Picking a crystal by its mean nearest-neighbour distance from crystals of space group P4/nmm

Our task is to find, among 12 crystals of space group P4/nmm, a crystal whose mean nearest-neighbour distance is 2.3174 Å, within 0.0300 Å. We use r2SCAN in the unnamed plane-wave code and calculate one candidate after another. The mean atomic mass is already known for every candidate. Here it is:

| candidate | mean atomic mass (u) |
|---|---|
| NiSiGe | 53.1 |
| ZrGeSb | 95.2 |
| LaFeSi | 74.3 |
| LaRuC | 84.0 |
| YCuSO | 50.1 |
| LiFeP | 31.3 |
| ScHfAl | 83.5 |
| TiV2N | 40.9 |
| LaAgSO | 73.7 |
| TaVN | 82.0 |
| YPt2PbP | 143.4 |
| NbCrN | 53.0 |

Earlier results tell us something useful about crystals of space group P4/nmm: when the mean atomic mass is higher, the mean nearest-neighbour distance is mostly larger as well. This guides which candidate we pick.

We start with ScHfAl. Its mean nearest-neighbour distance comes out as 2.9412 Å. Since the result is too high, the next candidate should have a lower mean atomic mass. We take LiFeP (31.3 u) and get 2.3348 Å. So this is the crystal we were looking for, and the search stops here after two runs.